Crystals that contain tungsten selected by their formation energy

One by one, 11 crystals that contain tungsten are calculated with r2SCAN+D3(BJ) in VASP 6.6.1, with the goal of finding a formation energy of -0.890 eV/atom within 0.020 eV/atom.

The volume per atom of every candidate is already known from earlier calculations and is collected below.

```
candidate,volume per atom (Å³)
Cu2WS4 (I-42m),20.9
NbWTe4 (Cm),26.0
W2Se3S (P-6m2),19.9
Ta2WMoS8 (Pmm2),18.7
WSnSe2S2 (P-6m2),21.4
VWMo2S8 (Pm),17.8
WS2 (R3m),18.0
TiWTeS3 (P3m1),20.5
W3MoSe4S4 (Pm),19.2
WSeS (Imm2),19.3
W3MoTe3SeS4 (Pm),21.1
```

Among crystals that contain tungsten, a larger volume per atom has mostly gone together with a higher formation energy in earlier results, and the search makes use of this.

The first candidate is WSnSe2S2, and its formation energy comes out as -0.396 eV/atom. As the value is too high, the next candidate should have a smaller volume per atom. For VWMo2S8, with 17.8 Å³, the calculation gives -0.877 eV/atom. Since this result falls within the tolerance, this is the crystal that was sought, found after two runs.